The question is which biaxial strain in the (100) plane gives CaZrNi4Ge4 (C2/m) a volume per atom of 15.065 Å³, within 0.010 Å³. It was answered by calculations with PBEsol in GPAW. Calculations are available only at the following settings: -1, -0.5, 0, +0.5 and +1 %.

The search begins at 0 %, which gives 15.199 Å³. The value so far is too high. Since stretching a crystal usually gives it more volume, the next setting to try is −0.5 %, which gives 15.134 Å³. A straight-line estimate through the last two runs lands at about −1.03 %. Since −1 % is the nearest available setting, that was run next, giving 15.069 Å³. This is within the tolerance of the target, so the search stops here after three runs.